Calculations with G0W0@PBE in VASP seek the biaxial strain in the (0001) plane at which the minimum direct gap of Si2Ge (P-3m1) equals 0.873 eV, within 0.040 eV. The geometries come from an earlier relaxation with PBEsol. Runs can be made at 0, +1.2, +2.4 and +3.6 % only.

The first run, at 0 %, gives 1.754 eV.
A result that is too high at an extreme setting leaves settings on one side only. The search therefore continued with +2.4 %. This run gave 1.155 eV.
A linear estimate from the last two runs puts the target near +3.5 %. The closest setting is +3.6 %, which gives 0.867 eV.
This is close enough to the target. The search took three runs in all.